## Screening crystals that contain zirconium by formation energy

The task was to find, among 12 crystals that contain zirconium, one whose formation energy was -2.632 eV/atom within 0.100 eV/atom. Candidates were calculated one at a time with r2SCAN+rVV10 in the unnamed code. Values of mean nearest-neighbour distance for all candidates were already available from earlier calculations:

```
candidate,structure,mean nearest-neighbour distance (Å)
Zr2InN,P6_3/mmc,2.4799
ZrTiCo2P2,P-4m2,2.3859
ZrTiPb2O6,P4mm,2.0360
Ba4MgZr5O15,Cmmm,2.2237
Zr4C3O,Cmmm,2.3127
ZrTiSnSe6,Cm,2.6079
ZrTi2Pb3O9,P-3m1,2.0915
ZrSnPb2O6,Fm-3m,2.2119
Sr2ZrGeO6,Amm2,2.0469
SrZrAl2O6,P4/mmm,1.9749
ZrHfSe6,P-1,2.5340
Ba2ZrTiO6,Fm-3m,2.1750
```

For crystals that contain zirconium, a larger mean nearest-neighbour distance had mostly come with a higher formation energy in earlier results, so the search followed that trend.

For the first candidate, ZrSnPb2O6, the formation energy came out as -2.196 eV/atom. The value exceeded the target, so we moved to a smaller mean nearest-neighbour distance and took ZrTi2Pb3O9 (2.0915 Å), which gave -2.644 eV/atom. This crystal was the one sought, which ended the search.